In this example, runs with PBEsol in CP2K are made at different settings of share of N replaced by C until the lattice parameter c of TaNbVN3 (P-6) lies within 0.006 Å of 2.827 Å. Only the settings 0, 33.3, 66.7, 83.3 and 100 % can be computed.

The first run, at 66.7 %, gives 2.882 Å. With the value above the target and no trend yet known, the next run is at 0 %. It yields 2.826 Å. Since this value is within the tolerance, no further run is needed. In total, the search took two runs.